**Selecting a crystal from crystals that contain gallium by its Young's modulus**

This search looks among 9 crystals that contain gallium for one whose Young's modulus equals 74.93 GPa, within 7.00 GPa. Candidates are calculated one after the other with MACE-MPA-0 in MACE. For each candidate, the mean nearest-neighbour distance is already known from previous calculations and is listed below.

| candidate | structure | mean nearest-neighbour distance (Å) |
|---|---|---|
| AlGa3In4N8 | Pm | 2.00 |
| LaYGa2O6 | P4/mmm | 2.10 |
| GaAlAs2 | P-4m2 | 2.48 |
| GaInCu2O4 | P2/m | 1.92 |
| AlGa2Sb3 | Imm2 | 2.68 |
| AlGa2InSb4 | Pmm2 | 2.70 |
| GdGaO3 | cubic perovskite | 2.09 |
| Al2GaP2N | P3m1 | 2.14 |
| Ga2SiSe | I-42d | 2.44 |

Previous results for crystals that contain gallium point to a common trend, in which candidates with a larger mean nearest-neighbour distance mostly have a lower Young's modulus. This trend is used to pick the next candidate.

1. For the first candidate, LaYGa2O6, the calculation gives 240.81 GPa.
2. To bring the value down, the next candidate should have a larger mean nearest-neighbour distance. The choice is AlGa2Sb3, at 2.68 Å, which gives 65.98 GPa.
3. The last result falls short of the target, so GaAlAs2 is calculated next, with a smaller mean nearest-neighbour distance of 2.48 Å. It gives 88.73 GPa.

At this point the workflow stops. The rule used to choose candidates, together with the results gathered, places the wanted mean nearest-neighbour distance between 2.48 Å and 2.68 Å. None of the candidates not yet computed has a value in that interval, so no further run is started. The nearest result was that of AlGa2Sb3, 65.98 GPa.